Transverse speed of sound search among crystals that contain gallium

The transverse speed of sound of 9 crystals that contain gallium is calculated one by one with PW91 (SIESTA) until one reaches 4.9 km/s within 0.1 km/s. Known values of volume per atom from previous calculations, per candidate:

```
candidate,structure,volume per atom (Å³)
GaAlSb2,P3m1,30.342
Ga2Pt,antifluorite,18.306
GaH2F,P4/mmm,12.006
GaAlN2,P3m1,11.288
YGaN2,P-4m2,15.124
SrGa2,P6/mmm,26.433
GaBP2,R3m,16.393
AlGaAg2Te4,I-4,31.982
LuGaIn2,P4/mmm,22.714
```

Earlier results for crystals that contain gallium show that a larger volume per atom mostly goes with a lower transverse speed of sound. This guides the choice of candidates here.

1. Run 1, GaH2F: transverse speed of sound 3.5 km/s.
2. To bring the result up, GaAlN2 is calculated next, with a smaller volume per atom of 11.288 Å³. It gives 4.9 km/s.

This is the crystal sought. Search closed.